# Searching crystals of space group R3 for a target formation energy

We search 9 crystals of space group R3 for one with a formation energy of -2.0235 eV/atom, within 0.0900 eV/atom. Each candidate is calculated in turn with PBE in the unnamed code.

We already know the mean atomic mass of all candidates. It is listed here.

```
candidate       mean atomic mass (u)
Mg5ZnS6                         31.6
Ga7Sb3As4                       82.4
Nb2Ag2Se3O3                     68.6
YScAlBiO6                       46.6
TiVMn2O6                        30.5
Li2TaNbS6                       48.0
SiGe7                           67.1
NaLi3Nb2Sb2O12                  33.3
Ti3InO6                         35.4
```

Earlier work on crystals of space group R3 shows that their formation energies mostly grow with their mean atomic masses, so the mean atomic mass of a candidate is a fair guide to its formation energy.

First we calculate SiGe7 and obtain 0.1517 eV/atom. The result is above the target. Next is TiVMn2O6, with a lower mean atomic mass of 30.5 u, which gives -2.1909 eV/atom. From the last two results, a linear estimate suggests a mean atomic mass of about 33.1 u. We take NaLi3Nb2Sb2O12, the nearest remaining crystal at 33.3 u, and get -2.0502 eV/atom. This is the crystal we were after, which ends the search after three runs.